For Ti4C3 (R-3m), I need the biaxial strain in the (10-10) plane that brings the in-plane stress to 2.59 GPa, within 0.50 GPa. The runs use PET-OMAD-S in UPET 0.3.1. I can only run the calculation at -3, -1.5, +1.5 and +3 %.

At +3 % the result is 4.72 GPa.

So far the result is too high. I know that more stretching needs more tensile stress. That points to -1.5 %, and there I got -2.93 GPa.

Drawing a straight line through the last two results, I expect the target at about +1.7 %. At +1.5 %, the nearest setting, the result is 2.60 GPa.

This is close enough to 2.59 GPa. The search ends after three runs.